Search over the biaxial strain in the (0001) plane for Al2GaAs3 (P3m1), target minimum direct gap 1.73 eV, tolerance 0.02 eV. Method HSE06@PBE, program GPAW. All structures had been relaxed with r2SCAN prior to the calculations. Only the following settings are open for runs: 0, +0.5, +1 and +1.5 %.

Run 1, at 0 %, gives 1.90 eV.
The starting setting was the end of the available range, and its value was too high. The search can move in one direction only. Next: +0.5 %, giving 1.78 eV.
The step was in the right direction but fell short. At +1 % the result is 1.66 eV.
Between +0.5 % and +1 % there is no further setting, and the target 1.73 eV lies between their results without either being within tolerance. Nearest result: 1.78 eV, from +0.5 %. Estimated crossing by straight line: about +0.71 %.